# Searching films that contain carbon for a wanted ionisation energy

I looked for a crystal among 14 films that contain carbon with an ionisation energy of 5.093 eV within 0.060 eV, calculating one candidate at a time with PBEsol in GPAW. Below is the band gap of each candidate, taken from earlier calculations.

| candidate | crystal structure | film | band gap (eV) |
|---|---|---|---|
| Si4GeC3(010) | Cm | 8.0 Å | 0.53 |
| VAlC2(11-20) | R3m | 8.1 Å | 0.65 |
| Al2CS(11-20) | R3m | 5.2 Å | 0.00 |
| CdCN2(110) | I-42d | 13.8 Å | 2.13 |
| SnC(110) | zinc blende | 8.9 Å, H-capped | 1.76 |
| BC2N(110) | P222_1 | 12.8 Å | 0.29 |
| Zn5Si5C5S3O2(11-20) | – | 8 Å, O at the surface | 0.49 |
| Ga3InC3(11-20) | P-6m2 | 3.4 Å | 0.45 |
| Ge3Sn2C(11-20) | P3m1 | 3.9 Å | 0.38 |
| KCSN(010) | Pbcm | 13.1 Å | 4.06 |
| Si2CSO(010) | Cc | 9.3 Å | 2.00 |
| SiGe2C(11-20) | P3m1 | 8.8 Å | 0.00 |
| SiC(110) | zinc blende | 12.3 Å, H-capped | 1.69 |
| Si2GeSnC2(11-20) | P3m1 | 7.0 Å | 0.00 |

Among films that contain carbon, a larger band gap has mostly gone with a higher ionisation energy in earlier results. That guided the choice here.

The first candidate is KCSN(010), with an ionisation energy of 5.973 eV.

The result is above the target, so I took Si2CSO(010), with a smaller band gap of 2.00 eV. It gives 6.238 eV.

Contrary to expectation from band gap, the result for Si2CSO(010) lies further from the target. The search continues with another candidate. Since the value is too high, the next choice is Al2CS(11-20), whose band gap is smaller at 0.00 eV. The result is 4.458 eV.

A linear estimate through the last two results puts the band gap at about 0.71 eV. The nearest remaining crystal, VAlC2(11-20) at 0.65 eV, gives 4.548 eV.

The result is below the target, so I took SiC(110), with a larger band gap of 1.69 eV. It gives 5.064 eV.

This is the crystal in question. The search is finished after five runs.